Goal: find the biaxial strain in the (111) plane at which the volume per atom of Zn3O4 (Fd-3m) reaches 10.946 Å³, within 0.020 Å³. We run MACE-MPA-0 calculations in MACE. The setup allows runs at -1.2, 0, +1.2 and +2.4 % and at no other settings.

Starting point 0 %. Result: 11.081 Å³.

We know that stretching a crystal usually gives it more volume. With the value too high, the next setting is -1.2 %, and it returns 10.938 Å³. This meets the target of 10.946 Å³, so no further runs are needed.